### Screening crystals with the zinc-blende structure for a chosen band gap

Among 9 crystals with the zinc-blende structure, one with a band gap of 2.085 eV, within 0.080 eV, is sought. Candidates are calculated one at a time with PBEsol0 in VASP 6.6.1. These calculations use structures previously relaxed with PBEsol. The table lists the known mean atomic mass of every candidate.

| candidate | mean atomic mass (u) |
|---|---|
| InAs | 94.87 |
| HgS | 116.33 |
| BP | 20.89 |
| AlP | 28.98 |
| CdO | 64.20 |
| GaP | 50.35 |
| AlAs | 50.95 |
| GaAs | 72.32 |
| HgSe | 139.78 |

For crystals with the zinc-blende structure, earlier results link a higher mean atomic mass to lower values of band gap in most cases, which guides the choice of candidate.

1. The search starts with HgS: 0.619 eV.
2. Too low. Moving to a lower mean atomic mass, the next candidate is AlAs (50.95 u), which yields 2.746 eV.
3. A straight line through the last two results puts the target at a mean atomic mass of about 71.27 u. Of the crystals left, GaAs comes nearest (72.32 u), and it gives 2.062 eV.

The search therefore ends here with the crystal sought.